# Finding a target net spin moment per atom among crystals of three elements

The task is to find, among 14 crystals of three elements, a crystal whose net spin moment per atom is 0.97 μB within 0.05 μB. I run PBE in SIESTA for one candidate after another. The crystal structures come from an earlier relaxation with PBEsol.

Earlier calculations give the density of states near the Fermi level for each candidate, as listed here.

| candidate | DOS within 0.2 eV of the Fermi level (states/eV per atom) |
|---|---|
| MnAlPt2 (Heusler) | 0.472 |
| Zr2VN3 (Immm) | 0.449 |
| VSnS4 (Cmmm) | 0.379 |
| VNiP (half-Heusler) | 0.816 |
| VAlO3 (R-3) | 0.516 |
| CoNi2Pd (P-6m2) | 1.205 |
| VMnAg5 (Cm) | 0.752 |
| FeCoB (Ima2) | 0.640 |
| LiMnAs (P4/nmm) | 0.693 |
| Mn2CoRh (Heusler) | 0.700 |
| Fe2Co3Pt3 (Fmmm) | 0.824 |
| Mn2Ni3Pt3 (P4mm) | 0.927 |
| NbMnSi2 (P2_1) | 0.641 |
| FeCoB2 (I-4m2) | 0.518 |

For crystals of three elements, a higher density of states near the Fermi level has mostly gone with a larger net spin moment per atom in earlier results, and this guides my choice.

I start with VAlO3. The calculation gives 0.40 μB. I need a higher value, so I go to a crystal with a higher density of states near the Fermi level. For VMnAg5, with 0.752 states/eV per atom, I get 0.97 μB. This is the crystal I was looking for, so the search ends after two runs.